Among 11 crystals that contain indium, one with a bulk modulus of 78 GPa within 5 GPa is sought. Candidates are calculated one after another using PBEsol in CP2K.

Earlier calculations give the volume per atom of each candidate, as listed in the following table.

| candidate | structure | volume per atom (Å³) |
|---|---|---|
| Ca3InO | Pm-3m | 22.8 |
| YInN2 | P4/mmm | 13.7 |
| In2AsN | P-4m2 | 21.6 |
| InPd | CsCl type | 17.4 |
| YInN2 | R-3m | 13.5 |
| AlInSbP | P3m1 | 27.6 |
| Al2GaInO6 | P-3m1 | 10.4 |
| Al2InN3 | P3m1 | 12.3 |
| AlGaInSb3 | P3m1 | 31.6 |
| YIn3N4 | Pm-3m | 13.3 |
| Ba3InO | Pm-3m | 33.1 |

Earlier results for crystals that contain indium show that those with a larger volume per atom mostly have a lower bulk modulus. This trend guides the choice of candidates.

1. The initial calculation, for Al2GaInO6, yields 197 GPa.
2. Since the result is too high, AlInSbP is chosen next for its larger volume per atom (27.6 Å³). Its calculation yields 53 GPa.
3. Joining the two latest results by a straight line gives a volume per atom of roughly 24.6 Å³ for the target. Among those left, Ca3InO (22.8 Å³) is nearest, and its result is 52 GPa.
4. With Ca3InO, the result moves away from the target, which shows that the volume per atom is not all that counts. The search is continued. Since the result is too low, InPd is chosen next for its smaller volume per atom (17.4 Å³). Its calculation yields 135 GPa.
5. By a linear estimate, the target corresponds to a volume per atom of about 21.1 Å³. In2AsN, whose volume per atom of 21.6 Å³ is nearest among the remaining candidates, yields 81 GPa.

This crystal is therefore the one sought, and the search ends.